Picking one of the crystals that contain silicon by its minimum direct gap

The target is a minimum direct gap of 2.91 eV, with a tolerance of 0.20 eV. There are 11 crystals that contain silicon to choose from. We calculate them one at a time, with PBE0@PBE in GPAW 26.7.0. All structures had been relaxed in advance. That relaxation used r2SCAN, a different method.

Before starting, look at the mean atomic mass. The table gives it for all candidates.

| candidate | structure | mean atomic mass (u) |
|---|---|---|
| Mg4Si3GeN8 | P1 | 22.89 |
| Ca2Si | antifluorite | 36.08 |
| SnSiO4 | Cc | 35.13 |
| HfSi3O8 | P2/m | 32.56 |
| SiC | zinc blende | 20.05 |
| Zn4SiGeO8 | I-4 | 35.02 |
| HfSiC2 | R3m | 57.65 |
| Si7C | I-42m | 26.08 |
| Si6GeC5 | P31m | 25.10 |
| Si5Ge3 | Cmm2 | 44.79 |
| HfZn4SiO8 | I-4 | 42.58 |

Earlier results for crystals that contain silicon show a trend. Those with a higher mean atomic mass mostly have a smaller minimum direct gap. We use this to guide our choice.

First we calculate Si7C. The result is 1.57 eV. The target is higher than this. We move to a crystal with a lower mean atomic mass. That is SiC, at 20.05 u. The result is 6.42 eV. A linear estimate from the last two results places the target near a mean atomic mass of 24.41 u. The closest remaining candidate is Si6GeC5, at 25.10 u, giving 2.93 eV. This crystal fits. The search is over.